## Screening crystals of space group I-42d by mean nearest-neighbour distance

Which of 12 crystals of space group I-42d has a mean nearest-neighbour distance of 1.978 Å, within 0.040 Å? I worked through them one at a time with r2SCAN calculations in the unnamed plane-wave code.

The table below gives the known mean atomic mass of each candidate.

| candidate | mean atomic mass (u) |
|---|---|
| LiGaSe2 | 59 |
| ScAgSe2 | 78 |
| CaSiP2 | 33 |
| ZnSiBi2 | 128 |
| LiBS2 | 20 |
| NaGaTe2 | 87 |
| YCuTe2 | 102 |
| AlCuSe2 | 62 |
| In2GeTe | 107 |
| Zn2SiO4 | 32 |
| SiO2 | 20 |
| AgInTe2 | 119 |

Among crystals of space group I-42d, a higher mean atomic mass has mostly gone with a larger mean nearest-neighbour distance in earlier results. I relied on that when picking candidates. I started with SiO2, which gives 1.612 Å. That is too low. The next candidate has a higher mean atomic mass. It is LiGaSe2, at 59 u, and it gives 2.447 Å. A linear estimate from the last two results gives a mean atomic mass of roughly 37 u, so I went with CaSiP2 (33 u), the closest left, and got 2.401 Å. With the value too high, the next candidate is Zn2SiO4, with a lower mean atomic mass (32 u). It yields 1.730 Å. So the search ends without a result this time. Given what I've computed and the rule I followed, a mean atomic mass between 32 u and 33 u is what I'd need, but there's no untried candidate left in that range. The value that came closest was that of Zn2SiO4, 1.730 Å, and that was after four runs.